This search looks for the strain along [010] under uniaxial stress at which the maximum zone-centre phonon frequency without LO shift of Al4SbAsP2 (Pmm2) comes to 408.8 cm⁻¹, within 0.6 cm⁻¹, using PBEsol in VASP. The search is limited to the settings -2, -1, 0, +1 and +2 %.

We start at 0 % and obtain 399.2 cm⁻¹.
The first result falls short of the target, but one point does not fix the direction. A run at −2 % gives 409.0 cm⁻¹.
The result matches the target of 408.8 cm⁻¹ within the tolerance, and the search stops after two runs.